**Identifying a crystal with a target change in volume per atom among point defects in crystals that contain sulfur**

The task was to identify which of 8 point defects in crystals that contain sulfur has a change in volume per atom of 1.300 % within 0.070 %. The change in volume per atom was computed successively for individual candidates with PBE+D3(BJ) in GPAW 26.7.0. Earlier calculations provide the distance to the site's neighbours for all candidates, as summarised below.

```json
[
  {"candidate": "Ga2In2SeS3", "crystal structure": "P3m1", "defect": "Br-doped, cell of 32 atoms", "mean distance to neighbours (Å)": 2.784},
  {"candidate": "WMo3S8", "crystal structure": "P-6m2", "defect": "8.33% Re", "mean distance to neighbours (Å)": 2.392},
  {"candidate": "SnSeS", "crystal structure": "P-3m1", "defect": "As-doped, cell of 24 atoms", "mean distance to neighbours (Å)": 2.745},
  {"candidate": "TiNbSn2S8", "crystal structure": "P3m1", "defect": "4.17% As", "mean distance to neighbours (Å)": 2.580},
  {"candidate": "Ga2SeS", "crystal structure": "P3m1", "defect": "Cl-doped, cell of 48 atoms", "mean distance to neighbours (Å)": 2.538},
  {"candidate": "GaS", "crystal structure": "P6_3/mmc", "defect": "Cd-doped, −2.25% biaxial strain in the (0001) plane, cell of 32 atoms", "mean distance to neighbours (Å)": 2.491},
  {"candidate": "Mo4SeS7", "crystal structure": "Pm", "defect": "7.14% As", "mean distance to neighbours (Å)": 2.517},
  {"candidate": "W3MoSe5S3", "crystal structure": "P3m1", "defect": "Bi-doped, cell of 36 atoms", "mean distance to neighbours (Å)": 2.879}
]
```

Among point defects in crystals that contain sulfur, a larger distance to the site's neighbours has mostly been found together with a larger change in volume per atom in earlier results, and the selection of candidates was guided accordingly.

The first candidate, Mo4SeS7 with 7.14% As, gives a change in volume per atom of -0.381 %.

With the value below the target, the search moved to Bi-doped W3MoSe5S3, a crystal with a larger distance to the site's neighbours (2.879 Å), which gives 1.261 %.

As this value matches the target within the tolerance, the search ends with this crystal, after two runs in total.